The question is at which biaxial strain in the (0001) plane the density of AlBPN (P3m1) reaches 3.06 g/cm³, within 0.01 g/cm³. I answered it with PBE calculations in VASP. The choice is limited to -3, -2, -1 and 0 %, so any answer has to be one of those.

Starting at 0 %, the run gives 2.96 g/cm³. At this point the result is too low. The physics helps here: stretching a crystal usually lowers its density. So -1 % is the sensible next step, and it returns 3.01 g/cm³. A linear estimate from the last two runs says about -2.0 %. So the next run is at -2 %, the nearest available, giving 3.06 g/cm³. That meets the target within the tolerance, and the search ends here.